The question was which of 11 crystals that contain titanium has a density of states near the Fermi level of 0.640 states/eV per atom, to within 0.020 states/eV per atom. I calculated the density of states near the Fermi level for one candidate at a time with PBEsol in VASP. Here are the volumes per atom of the candidates, as known from previous calculations:

| candidate | structure | volume per atom (Å³) |
|---|---|---|
| Ti2SnP | P6_3/mmc | 17.5 |
| TiTa2Mo3 | P4/mmm | 16.0 |
| Ti2NbSiC4 | P3m1 | 12.4 |
| Ti2CS | P6_3/mmc | 12.1 |
| TiAlC2 | P4/mmm | 9.8 |
| TiAlN2 | P4/nmm | 8.9 |
| Ti2NbAs2C | P3m1 | 14.6 |
| TiWC2 | P-6m2 | 11.8 |
| TiIr3 | Cu3Au type | 14.1 |
| TiNbAlC | R3m | 14.0 |
| Hf4TiC5 | R-3m | 11.8 |

Among crystals that contain titanium, a larger volume per atom usually goes with a higher density of states near the Fermi level, at least in earlier results. That steered which candidates I picked.

1. The first candidate was TiTa2Mo3, with a density of states near the Fermi level of 1.080 states/eV per atom.
2. Too high, so I moved to a crystal with a smaller volume per atom, namely Ti2CS (12.1 Å³), which gave 0.239 states/eV per atom.
3. A straight line through the last two results puts the target at a volume per atom of about 14.0 Å³. Of those left, TiNbAlC comes nearest with 14.0 Å³, and it gave 0.299 states/eV per atom.
4. Since the result is below the target, I picked Ti2NbAs2C, whose volume per atom is larger, at 14.6 Å³. It came out at 0.653 states/eV per atom.

With 0.653 states/eV per atom, Ti2NbAs2C is within range of 0.640 states/eV per atom, which ended the search after four runs.